The aim is to identify, among 12 crystals of space group C2/m that contain oxygen, a crystal whose refractive index at 589 nm with excitons is 2.46 to within 0.02. Candidates are calculated one after another with HSE06+BSE using VASP. Prior to these calculations, all structures had been relaxed using HSE06.

For every candidate, the mean atomic mass is available in advance, as shown here.

```
candidate   mean atomic mass (u)
Lu2ScAlO6                  51.79
Ba2TaBiO6                  76.06
Ta2O5                      63.13
Sc2InCu3O6                 40.95
Ca3Nb2O8                   33.39
NbAlO4                     30.65
Y2ScAlO6                   34.57
In2Ge2O7                   44.26
Ba2YTaO6                   64.05
V2Zn2O7                    31.33
SiO2                       20.03
Sc2Ge2O7                   31.56
```

The search draws on a tendency seen in earlier results for crystals of space group C2/m that contain oxygen, where those with a higher mean atomic mass mostly also have a higher refractive index at 589 nm with excitons. For V2Zn2O7, the first crystal calculated, the refractive index at 589 nm with excitons is 2.23. Since the result is below target, Lu2ScAlO6 is chosen for its higher mean atomic mass of 51.79 u. It gives 2.08. The result for Lu2ScAlO6 does not follow the rule of thumb and lies further from the target. The mean atomic mass alone is thus an incomplete guide. Since the result is below target, Ba2TaBiO6 is chosen for its higher mean atomic mass of 76.06 u. It gives 2.45. The result is close enough to 2.46, so this is the crystal that was looked for. The search took three runs.